# Finding the pressure that gives a target minimum direct gap for MgF2 (rutile)

For MgF2 (rutile), I searched for the pressure that gives a minimum direct gap of 9.68 eV within 0.02 eV, using HSE06@PBE in GPAW 26.7.0. All calculations use structures relaxed previously with PBEsol. There are no runs outside 0, 2, 4 and 6 GPa, so intermediate settings cannot be checked.

The initial calculation at 0 GPa gives 9.29 eV.

Result of the first run is too low, and it was taken at the outermost setting. The search therefore continues on the only side left, with 2 GPa, giving 9.43 eV.

The last two runs, joined by a straight line, reach the target at roughly 5.6 GPa. At 6 GPa, the nearest possible setting, the result is 9.67 eV.

That is close enough to 9.68 eV to be within the tolerance, so no further runs are needed.